The task is to find, among 12 crystals of space group Pmn2_1 that contain phosphorus, a crystal with a formation energy of -0.1517 eV/atom, to within 0.0200 eV/atom. Each candidate is calculated separately with PBEsol in GPAW.

We start from values found in earlier calculations. The following table gives the volume per atom for each candidate.

```
candidate  volume per atom (Å³)
AlInAsP                   23.91
Cu3PS4                    16.90
Au3PS4                    20.87
Al2AsP                    21.70
Ag3PS4                    20.69
AlTlAsP                   24.65
AlSbAsP                   24.52
Co2AsP                    12.04
Nb2AsP                    16.32
RuWP2                     13.72
Ru2AsP                    14.05
In2PN                     19.74
```

We can make use of earlier results for crystals of space group Pmn2_1 that contain phosphorus. In those, the volume per atom and the formation energy mostly rise together, so a larger volume per atom points to a higher formation energy.

1. We start the search with Nb2AsP and obtain -0.9300 eV/atom.
2. Too low. To bring the value up, we move to a larger volume per atom. The next candidate is AlTlAsP with 24.65 Å³, and it gives -0.1383 eV/atom.

This crystal meets the target of -0.1517 eV/atom. The search took two runs.